Which of these 14 crystals that contain aluminium reaches an effective electron mass of 0.299 mₑ, to within 0.010 mₑ? To find out, we run PBEsol+D3(BJ) calculations in GPAW, one crystal after another.

Earlier calculations give the band gap of all candidates, collected in the following table.

\begin{tabular}{lr}
\hline
candidate & band gap (eV) \\
\hline
ZnAlAsSe (R3m) & 1.45 \\
Al2GaB3As3N3 (P-62m) & 0.44 \\
GaAl3N4 (P-4m2) & 3.15 \\
Al3Sb2As (P3m1) & 0.53 \\
AlGaIn2O6 (R3) & 2.14 \\
Al2S3 (R3) & 1.84 \\
AlN (wurtzite) & 4.20 \\
AlGa2P3 (P3m1) & 1.44 \\
LiAlO2 (R-3m) & 6.47 \\
CsKNaAlH6 (F-43m) & 2.31 \\
AlGa2N3 (Cmc2\_1) & 2.63 \\
Al2Se3 (R3) & 1.29 \\
LiAlC (half-Heusler) & 0.71 \\
Al5GaN6 (P31m) & 3.75 \\
\hline
\end{tabular}

Among crystals that contain aluminium, a larger band gap has mostly gone with a larger effective electron mass in earlier results, and the search uses this to choose candidates.

For ZnAlAsSe, the first candidate, we get 0.119 mₑ.

The result is below the target. Next is Al5GaN6, whose band gap is larger at 3.75 eV, and it comes out at 0.294 mₑ.

The result lies within the tolerance, which makes this crystal the answer.